The target is a strain normal to the plane of 0.94 % for NiAg5Sn2 (Pmmn), with a tolerance of 0.20 %. The biaxial strain in the (100) plane is varied, and each setting is calculated with PBEsol in VASP. Only the values -1.6, -0.8, +0.8 and +1.6 % can be sampled in the calculations.

The first run, at +0.8 %, gives -0.88 %. The last value was too low. It is known that a crystal that is stretched in a plane usually gets thinner across it. This points to -1.6 % as the next setting. The run gave 1.76 %. A straight line through the last two runs reaches the target at about -0.85 %. The nearest available setting is -0.8 %, which gives 0.88 %. The result is within the tolerance, so the search stops. In total we made three runs.